**Search among crystals of two elements for a target minimum direct gap**

Question: which of 10 crystals of two elements has a minimum direct gap of 3.891 eV, within 0.100 eV? The minimum direct gap is calculated with PW91 in VASP 6.6.1, one candidate at a time. Structures were relaxed with PBEsol before these calculations.

For every candidate, the mean atomic mass is already known. It is listed below.

| candidate | structure | mean atomic mass (u) |
|---|---|---|
| Ta2O5 | Cmmm | 63.1 |
| AlCl2 | Pnna | 32.6 |
| Nb2O5 | Cmmm | 38.0 |
| MgS | rock salt | 28.2 |
| TiO2 | P4_2/mnm | 26.6 |
| NaS | P6_3/mmc | 27.5 |
| SiC | wurtzite | 20.0 |
| CdAs | Pbca | 93.7 |
| ZnO | wurtzite | 40.7 |
| Si5Ge3 | P3m1 | 44.8 |

For crystals of two elements, earlier results indicate that the minimum direct gap is mostly smaller where the mean atomic mass is higher. The search uses this to decide which candidate to try.

Run 1 is Si5Ge3. Its minimum direct gap comes out as 0.586 eV. This is too low. The next candidate is SiC, whose mean atomic mass is lower, at 20.0 u. It gives 3.988 eV. That matches 3.891 eV. Search done after two runs.